Calculations with SCAN in VASP are run on 9 films that contain lithium in turn. The aim is an ionisation energy of 4.283 eV. The tolerance is 0.080 eV. The structures used here come from a prior relaxation with PBE. The table below gives the known band gap of each candidate. The values are taken from earlier calculations.

| candidate | crystal structure | film | band gap (eV) |
|---|---|---|---|
| Li2PdH4(101) | I4/mmm | 7.4 Å | 2.328 |
| CsLiBr2(100) | P4/nmm | 15.7 Å | 4.912 |
| LiBiI4(110) | Imma | 12.5 Å | 2.046 |
| Li2ScBiS4(010) | C2/m | 9.5 Å | 1.361 |
| Li2AgSb(100) | Cmcm | 8.1 Å | 0.566 |
| LiBeAs(100) | P4/nmm | 7.5 Å | 1.638 |
| Li4Cu2Te3(111) | – | 11 Å, Cu at the surface | 1.115 |
| Li4In2Te3(111) | – | 11 Å, In at the surface | 1.951 |
| LiZnSb(10-10) | P6_3mc | 11.6 Å | 0.324 |

Among films that contain lithium, a larger band gap mostly goes with a higher ionisation energy. The search uses this to choose the next candidate.

CsLiBr2(100) is calculated first. It gives 6.263 eV.

The value is too high. LiBiI4(110) is calculated next, because its band gap of 2.046 eV is smaller. The result is 6.463 eV.

The result for LiBiI4(110) does not follow the rule of thumb. It lies further from the target. Other factors besides the band gap matter. Since the value is too high, the next crystal needs a smaller band gap. LiZnSb(10-10) has a band gap of 0.324 eV. Its calculated value is 4.334 eV.

This crystal is the one that was looked for. The search ends here.